A search was made among 16 crystals that contain yttrium for a Young's modulus of 332.6 GPa, within 10.0 GPa, with each candidate calculated in turn using PET-OMat-S+D3(BJ) in UPET 0.3.1.

The following table records the volume per atom of the candidates, taken from calculations made earlier.

```
candidate          volume per atom (Å³)
Y2ZnS4 (spinel)                   23.08
Y2ScInN4 (Cmme)                   13.24
YAlIn2N4 (P1)                     14.72
YSc2InN4 (Pmm2)                   12.41
YAlInN3 (P2_1)                    14.23
YAlGa2N4 (Pm)                     12.71
Y2ScAlN4 (C2/m)                   12.10
Y2ScInN4 (Cccm)                   13.23
Y2VInO7 (Cm)                      15.66
YTaBr7Cl (P1)                     32.14
YScInN3 (Imm2)                    12.80
YScIn2N4 (P4mm)                   12.83
Y2ScAlN4 (P2/m)                   12.12
Y2ScAlN4 (I4/mmm)                 12.42
YScN2 (P-4m2)                     16.07
YSc4Al2N7 (R3m)                   10.80
```

For crystals that contain yttrium, previous results indicated that the volume per atom and the Young's modulus mostly moved in opposite directions, those with a larger volume per atom having a lower Young's modulus. This informed the selection. Starting with YScInN3, the calculation gave 258.1 GPa. Being too low, the result led to the choice of Y2ScAlN4 (C2/m), a crystal with a smaller volume per atom of 12.10 Å³, which yielded 280.4 GPa. To raise the result, a candidate with a smaller volume per atom was selected, namely YSc4Al2N7 (10.80 Å³). It gave 338.2 GPa. The crystal was therefore the one sought, and the search concluded.